The strain along the line at right angles to a shortest lattice vector under uniaxial stress at which GaS (single layer) reaches a target band gap

Using LDA (VWN) in FLEUR, we determine the strain along the line at right angles to a shortest lattice vector under uniaxial stress at which GaS (single layer) attains a band gap of 1.514 eV, to within 0.030 eV. Before these calculations, the crystal structures are relaxed with PBE. We compute this quantity only at 0, +1.5, +3 and +6 %.

The first run, at 0 %, gives 2.140 eV.

The search starts at one end of the range, where the value turns out too high. The remaining settings all lie on one side, and the run with +1.5 % returns 1.996 eV.

From a linear estimate, the target lies at about +6.5 %. The nearest setting we can use is +6 %, and it yields 1.528 eV.

This result lies within the tolerance, and the search ends.